The question was which of 9 crystals of the CsCl type that contain zinc would give an elastic constant C44 of 37.2 GPa, with a tolerance of 3.0 GPa. Candidates were calculated one after the other with PET-OMat-S in UPET 0.3.1.

Earlier calculations had given the formation energy for every candidate. The values were as follows.

| candidate | formation energy (eV/atom) |
|---|---|
| ZnCo | 0.0355 |
| ZnAg | -0.0521 |
| ZnRh | -0.3671 |
| GdZn | -0.3749 |
| ZnCu | -0.0918 |
| ZrZn | -0.2888 |
| ZnIr | -0.1164 |
| HfZn | -0.2001 |
| ZnAu | -0.2209 |

Among crystals of the CsCl type that contain zinc, earlier results indicated that the elastic constant C44 was mostly higher where the formation energy was higher. The search was guided by this.

The first candidate was ZnRh, whose elastic constant C44 came out at 95.8 GPa. Since the value was too high, the next candidate had a lower formation energy. This was GdZn, with a formation energy of -0.3749 eV/atom, and it gave 39.2 GPa. That result matched 37.2 GPa within the tolerance, so the search stopped after two runs.